### Picking a crystal by its minimum direct gap among films that contain barium

Take 9 films that contain barium. We're looking for a minimum direct gap of 0.7 eV, to within 0.1 eV. We compute one candidate at a time, with PBE in VASP 6.6.1.

Each candidate has a known mean nearest-neighbour distance from earlier calculations. They are listed below.

| candidate | crystal structure | film | mean nearest-neighbour distance (Å) |
|---|---|---|---|
| Ba2SnO4(001) | I4/mmm | 13.4 Å | 2.2847 |
| Ba2AgSb(110) | Heusler | 14.8 Å | 3.5513 |
| BaCd2P2(10-11) | P-3m1 | 10.3 Å | 2.7571 |
| Ba2S3(110) | I4_1md | 4.3 Å | 2.6374 |
| BaCd2Sb2(11-20) | P-3m1 | 9.7 Å | 3.0054 |
| BaAg2SnSe4(001) | I222 | 12.9 Å | 2.6673 |
| BaMg2P2(11-20) | P-3m1 | 13.2 Å | 2.7095 |
| BaO2(001) | I4/mmm | 6.9 Å | 1.8928 |
| BaSrCl2F2(110) | Imma | 6.5 Å | 2.6340 |

Earlier results on films that contain barium tell us something. Mean nearest-neighbour distances and minimum direct gaps mostly move in opposite directions there. A larger mean nearest-neighbour distance points to a smaller minimum direct gap. That guides the search.

The first run is BaCd2P2(10-11), and it gives 1.0 eV. The value is too high, so we move to a larger mean nearest-neighbour distance. We take BaCd2Sb2(11-20) (3.0054 Å) and get 0.7 eV. That is within the tolerance of the target. So we have found it, after two runs.